Finding a crystal with a chosen density of states near the Fermi level among films with (010) faces that contain silicon

Among 10 films with (010) faces that contain silicon, one is sought whose density of states near the Fermi level is 1.04 states/eV per atom within 0.03 states/eV per atom. Calculations with PBE in VASP are run on one candidate after another.

We have the mean nearest-neighbour distance for all candidates from earlier calculations. They are listed here.

| candidate | crystal structure | film | mean nearest-neighbour distance (Å) |
|---|---|---|---|
| CoAgSi2(010) | Pmn2_1 | 6.5 Å | 2.364 |
| PtSi(010) | Pnma | 5.4 Å | 2.396 |
| Pd2SiGe(010) | Pmc2_1 | 18.8 Å | 2.471 |
| ScNbSi2(010) | Pmc2_1 | 5.2 Å | 2.534 |
| NiPdSi2(010) | Pmn2_1 | 10.9 Å | 2.352 |
| WSiGe(010) | Cmcm | 4.0 Å | 2.519 |
| Ce2Al2SiGe(010) | Imm2 | 4.2 Å | 2.651 |
| WMoSi4(010) | Cmmm | 11.8 Å | 2.563 |
| ZrHfSi2(010) | Pmc2_1 | 5.3 Å | 2.566 |
| TiNbSi4(010) | Amm2 | 3.6 Å | 2.467 |

Among films with (010) faces that contain silicon, a larger mean nearest-neighbour distance has mostly gone with a higher density of states near the Fermi level in earlier results. That guides the choice here.

The first candidate is TiNbSi4(010). Its density of states near the Fermi level comes out at 0.98 states/eV per atom.

Since the result is too low, we turn to Pd2SiGe(010), which has a larger mean nearest-neighbour distance (2.471 Å). It gives 0.40 states/eV per atom.

This time the mean nearest-neighbour distance misled, and the result for Pd2SiGe(010) moved away from the target. The search goes on. Since the result is too low, we turn to ZrHfSi2(010), which has a larger mean nearest-neighbour distance (2.566 Å). It gives 1.05 states/eV per atom.

This is the one. No further candidates are needed.